The question: which of 14 crystals of space group P4/mmm has a density of states near the Fermi level of 0.450 states/eV per atom, within 0.010 states/eV per atom? The density of states near the Fermi level is calculated with SCAN in VASP 6.6.1, one candidate at a time. Structure relaxation was done separately, with r2SCAN. The mean atomic mass is available for all candidates:

\begin{tabular}{lr}
\hline
candidate & mean atomic mass (u) \\
\hline
CdPtTeSe & 128.5 \\
KLaRu2O6 & 47.6 \\
Sr2HfNbO6 & 54.3 \\
BaSrNb2O6 & 50.7 \\
CdSb & 117.1 \\
Ba2TiTaO6 & 59.9 \\
CuGeTeSe & 85.7 \\
Na4ReSN2 & 42.3 \\
NbFePb2O6 & 65.9 \\
CsCu4As3 & 76.5 \\
TiTaPb2O6 & 73.9 \\
SrNb2PbO6 & 57.7 \\
Sr2TaFeO6 & 50.8 \\
TaPb2SbO6 & 81.3 \\
\hline
\end{tabular}

The trend holds within crystals of space group P4/mmm. Earlier results link a higher mean atomic mass to a higher density of states near the Fermi level in most cases. So the mean atomic mass guides the choice. The first candidate is BaSrNb2O6. Its density of states near the Fermi level comes out as 0.256 states/eV per atom. Below the target, so we move to a higher mean atomic mass. CuGeTeSe (85.7 u) yields 0.445 states/eV per atom. That crystal meets the target of 0.450 states/eV per atom. The search ends after two runs.